Which of 10 crystals that contain nitrogen has a band gap of 1.1 eV, within 0.2 eV? The band gap is calculated with HSE06 in VASP 6.6.1, one candidate at a time. All structures come from an earlier relaxation with r2SCAN. The table lists the mean atomic mass of each candidate, which is already known:

```
candidate          mean atomic mass (u)
Si5GeN8 (Pm)                       23.2
Si3Ge3N8 (P31c)                    29.6
ScIn3Bi2N6 (C2)                    74.3
Sc4InN5 (I4/m)                     36.5
GaH3NF3 (Aem2)                     18.0
Li2MnN2 (P-3m1)                    19.4
ZnCN2 (R-3m)                       26.4
Ba3NaN (P6_3/mmc)                  89.8
Ti4CN3 (Cmmm)                      30.7
Sr6BiAsN2 (Fm-3m)                  83.8
```

Among crystals that contain nitrogen, those with a higher mean atomic mass mostly have a smaller band gap. We use this trend to choose the next candidate.

Ba3NaN is calculated first and gives 0.0 eV. This is too low. The next candidate should have a lower mean atomic mass. ScIn3Bi2N6, at 74.3 u, gives 1.1 eV. Its result meets the target of 1.1 eV. This crystal is the answer.